# Tuning the volume per atom of CrFeSi2 (P2_1) through the strain along [100] under uniaxial stress

The aim is to find the strain along [100] under uniaxial stress at which the volume per atom of CrFeSi2 (P2_1) reaches 11.716 Å³, within 0.008 Å³. Calculations with SevenNet-l3i5 in SevenNet are used to answer this. Only the settings -1.5, 0, +1.5 and +3 % were available for the runs.

Starting from 0 %, the first result is 11.606 Å³. At this point the result is too low. It is known that stretching a crystal usually gives it more volume. This points the search toward +3 %, where the value is 11.715 Å³. The result lies within the tolerance, and the search is complete after two runs.